A target density of 15.94 g/cm³ for InAgAu4 (R3), within 0.03 g/cm³, is approached by varying the biaxial strain in the (0001) plane, with each run computed using PBEsol in GPAW 26.7.0. The search was confined to the discrete settings -1, 0, +1 and +2 %.

The first run, at 0 %, gives 15.85 g/cm³.
The current value was too low. Given that stretching a crystal usually lowers its density, a run at -1 % was carried out, and 15.99 g/cm³ was found.
No setting meets the tolerance. The neighbouring settings -1 % and 0 % give results either side of the target of 15.94 g/cm³, but neither lies close enough. The nearer is -1 %, with 15.99 g/cm³, and a straight line between the two results reaches 15.94 g/cm³ at about -0.6 %.